Goal: find the biaxial strain in the (001) plane at which NiF2 (rutile) has a mean nearest-neighbour distance of 1.9782 Å, give or take 0.0020 Å. Method: r2SCAN in the unnamed code. Calculations were possible at -1.6, -0.8, 0, +0.8 and +1.6 %, and at no other settings.

The first calculation, at 0 %, gives 1.9908 Å.

Stretching a crystal usually moves its atoms apart. Given that the value is too high, −0.8 % is the sensible next setting, and it gives 1.9785 Å.

Good enough. The search ends here, after two runs in total.